I want the biaxial strain in the (001) plane at which MgCd2HgSe4 (I-42m) has a maximum zone-centre phonon frequency without LO shift of 270 cm⁻¹, to within 1 cm⁻¹. To find it, I run PET-MAD-S 1.6 calculations in UPET 0.3.1. For the calculations, I am limited to -2.4, -1.2, 0, +1.2 and +2.4 %.

My first calculation is at 0 %, and the result is 283 cm⁻¹. This is too high, and one run does not tell me which way to go, so I try −1.2 %. It gives 288 cm⁻¹. A straight line through the last two runs reaches the target at about +3.1 %. The nearest available setting is +2.4 %, which gives 270 cm⁻¹. I am now within the tolerance of the target and stop after three runs.